# Which of the crystals of space group P4/mmm that contain oxygen has the wanted density of states near the Fermi level

The task here is to find, among 9 crystals of space group P4/mmm that contain oxygen, a crystal whose density of states near the Fermi level is 0.12 states/eV per atom within 0.01 states/eV per atom. Each candidate is calculated in turn with PBE+rVV10L in VASP. Before these calculations, the structures were relaxed with a different method, PBE. Before the search begins, the mean atomic mass is known for all candidates. The values are listed below.

```
candidate  mean atomic mass (u)
La2AlFeO6                  45.7
Ca2LiGaO4                  27.6
La2AlRuO6                  50.2
Sr2NbFeO6                  42.0
Sr2TiNbO6                  41.2
Sr2TiTaO6                  50.0
Ca2LiInO4                  33.2
La2AlBiO6                  61.0
Sr2NbRuO6                  46.5
```

Among crystals of space group P4/mmm that contain oxygen, a higher mean atomic mass mostly goes with a higher density of states near the Fermi level, as earlier results show. This tells us which candidates to try first.

1. The search opens with La2AlRuO6, which gives 0.29 states/eV per atom.
2. This is too high, so the next candidate should have a lower mean atomic mass. We take Ca2LiInO4, with a mean atomic mass of 33.2 u, and obtain 0.12 states/eV per atom.

This value lies within the tolerance of the target, so this crystal is the one we were looking for.